This search asks which of 16 crystals that contain silicon reaches a maximum zone-centre phonon frequency without LO shift of 415 cm⁻¹, within 30 cm⁻¹. The maximum zone-centre phonon frequency without LO shift is computed for a single candidate at each step, with MACE-MPA-0 in MACE. Below, each candidate is listed with its mean atomic mass, which we already know.

```
candidate   structure  mean atomic mass (u)
CoMoSi4        P4/mmm                 44.54
HfSiO4           Cmmm                 45.10
LuCo2SiGe        I4mm                 78.71
Pd2PtIrSi4         Pm                 89.06
Ta2SiGe          Pmmm                115.65
CaAlSi          P-6m2                 31.72
Si3GeC2          Imm2                 30.15
LaTaSi2O8       I-4m2                 42.00
MoSi3C4            Cm                 28.53
IrRuSi4          R-3m                 67.61
Si5PbN8            Pm                 32.83
AlNi2Si        P4/mmm                 43.11
Ca3SiO          Pm-3m                 32.86
TiWSi2          P-6m2                 71.97
HfSi2PbO8          P3                 47.49
ScVSi2Ge2        Amm2                 49.55
```

Earlier results give us a hint for crystals that contain silicon. Those whose mean atomic mass is higher mostly have a maximum zone-centre phonon frequency without LO shift that is lower, so we pick candidates with that in mind.

We start with LaTaSi2O8, whose maximum zone-centre phonon frequency without LO shift comes out as 1001 cm⁻¹.

We need to come down, so we try a higher mean atomic mass: Pd2PtIrSi4 at 89.06 u, which gives 364 cm⁻¹.

A straight line through the last two results puts the target at a mean atomic mass of about 85.29 u. Of the crystals left, LuCo2SiGe comes nearest, at 78.71 u, and gives 357 cm⁻¹.

The result for LuCo2SiGe moved away from the target, against the rule of thumb, so the mean atomic mass is not all that counts. The search goes on. We need to go up, so we try a lower mean atomic mass: IrRuSi4 at 67.61 u, which gives 329 cm⁻¹.

This time the rule of thumb fails: IrRuSi4 takes us further from the target, which shows that the mean atomic mass alone does not decide the outcome. We continue. Since the result is below the target, we pick a crystal with a lower mean atomic mass, namely ScVSi2Ge2 (49.55 u). It gives 362 cm⁻¹.

Too low. We move to CoMoSi4, whose mean atomic mass is lower at 44.54 u, and get 428 cm⁻¹.

This is close enough, so the search ends with this crystal after six runs.